## A target minimum direct gap among crystals of four elements

There are 10 crystals of four elements to choose from. We want one whose minimum direct gap is 0.37 eV, within 0.06 eV, and we calculate one candidate at a time with HSEsol in VASP. The crystal structures were relaxed beforehand with r2SCAN+D3(BJ), a different method from the one used for these values.

Each candidate comes with a known mean atomic mass, as listed here.

| candidate | structure | mean atomic mass (u) |
|---|---|---|
| BiSb3Te3Se3 | R3m | 119.40 |
| Bi5SbTe7Se2 | P3m1 | 147.85 |
| SbAs5Te7Se2 | P3m1 | 103.17 |
| ZnCdSnO3 | P4mm | 57.42 |
| Hf2Sn2Se3S5 | Pm | 82.63 |
| Sc5SbTe7Se2 | P3m1 | 93.18 |
| Zr2Sn2Se3S5 | Pm | 68.09 |
| CuBiSeCl2 | Cmcm | 84.48 |
| Mg2CdSn5O8 | Pm | 55.16 |
| CaHg2SnO5 | P3m1 | 71.11 |

Earlier results for crystals of four elements show that those with a higher mean atomic mass mostly have a smaller minimum direct gap. We use this to guide the choice.

We start the search with Hf2Sn2Se3S5 and obtain 1.27 eV.

The value is above the target. We therefore choose Bi5SbTe7Se2, which has a higher mean atomic mass of 147.85 u, and obtain 0.33 eV.

That is close enough to 0.37 eV, and the search ends with this crystal.